We want a crystal among 9 crystals of space group P-43m that contain tin whose minimum optical phonon frequency is 55.8 cm⁻¹ to within 7.0 cm⁻¹. Each candidate is calculated separately with r2SCAN in the unnamed plane-wave code.

Each candidate's mean nearest-neighbour distance is already available from earlier calculations, as shown here.

| candidate | mean nearest-neighbour distance (Å) |
|---|---|
| Sn5C3 | 2.33 |
| Si3Sn5 | 2.65 |
| Hf3SnO8 | 2.06 |
| SnC7 | 1.71 |
| ZrSn3C4 | 2.19 |
| GeSn4C3 | 2.28 |
| In7Au4Sn | 2.85 |
| Sn7C | 2.51 |
| Si3SnC4 | 1.94 |

Earlier calculations on crystals of space group P-43m that contain tin show mean nearest-neighbour distances and minimum optical phonon frequencies mostly moving in opposite directions: a larger mean nearest-neighbour distance tends to come with a lower minimum optical phonon frequency. The search relies on this.

The first candidate is SnC7, with a minimum optical phonon frequency of 311.5 cm⁻¹. The result lies above the target. A crystal with a larger mean nearest-neighbour distance comes next, In7Au4Sn (2.85 Å), and gives 52.5 cm⁻¹. This is the crystal the search was looking for. It took two runs.